**Selecting one of the crystals that contain palladium by its maximum atomic spin moment**

We looked for a crystal with a maximum atomic spin moment of 0.667 μB, within 0.080 μB, among 10 crystals that contain palladium. Each candidate was calculated in turn with LDA in VASP 6.6.1. The atomic positions and cells had been relaxed with PBEsol before the present calculations were made. Values of the density of states near the Fermi level, known for each candidate from earlier work, are given in the table below.

```
candidate    structure  DOS within 0.2 eV of the Fermi level (states/eV per atom)
MnFe3Pd2Pt2       Pmmm                                                      1.367
MnPd2Pt2Ru3       Pmmm                                                      1.189
NiPd3             C2/c                                                      1.765
Fe2CoNi4Pd        Pmmm                                                      0.789
CoPd           WC type                                                      1.069
Co3Pd            P-6m2                                                      1.026
Ni6PdPt           Pmm2                                                      1.874
Fe2CoPd2          I4mm                                                      0.878
FeCoNiPd          P2/m                                                      0.986
Ni5Pd3              Pm                                                      2.017
```

In choosing among the candidates, use was made of earlier results for crystals that contain palladium: those with a higher density of states near the Fermi level had mostly shown a smaller maximum atomic spin moment.

1. Starting with Co3Pd, the calculation gave 1.661 μB.
2. Too high a value led to NiPd3, whose density of states near the Fermi level of 1.765 states/eV per atom was higher. The calculation gave 0.867 μB.
3. A straight line through the two most recent results met the target at a density of states near the Fermi level of about 1.951 states/eV per atom. Since Ni5Pd3 came nearest with 2.017 states/eV per atom, it was taken next and gave 0.721 μB.

With this, the crystal in question had been found, and the search concluded.